### Selecting a crystal from crystals that contain phosphorus by its Young's modulus

The task is to find, among 9 crystals that contain phosphorus, a crystal with a Young's modulus of 99.30 GPa to within 6.00 GPa. Each candidate is calculated in turn with r2SCAN in the unnamed code.

The table below gives the volume per atom of each candidate, taken from earlier calculations.

| candidate | structure | volume per atom (Å³) |
|---|---|---|
| Al5GaP3N3 | P3m1 | 15.0 |
| Al2InAs2P | P3m1 | 23.8 |
| Mo2SbP | P-6m2 | 16.8 |
| AgSi2P3 | Cm | 19.4 |
| AlGaAsP | I2_12_12_1 | 21.6 |
| Ti2InNi2P | R3m | 15.4 |
| In4As3P | P-43m | 27.8 |
| Al3In3SbAs3P2 | P31m | 25.6 |
| GaRh5P | P4/mmm | 13.9 |

For crystals that contain phosphorus, earlier results indicate that the Young's modulus is mostly lower where the volume per atom is larger, and the search made use of this. The first calculation, for AgSi2P3, yields 117.64 GPa. The value exceeds the target, so the next candidate has a larger volume per atom. This is AlGaAsP, with 21.6 Å³, and it gives 124.87 GPa. With AlGaAsP, the result moves away from the target despite the rule of thumb, so the volume per atom is not the only factor. The search goes on. Since the result lies above the target, we turn to a crystal with a larger volume per atom, namely Al2InAs2P (23.8 Å³), which yields 102.76 GPa. Its value matches the target of 99.30 GPa within the tolerance, so this crystal is the one the search was looking for.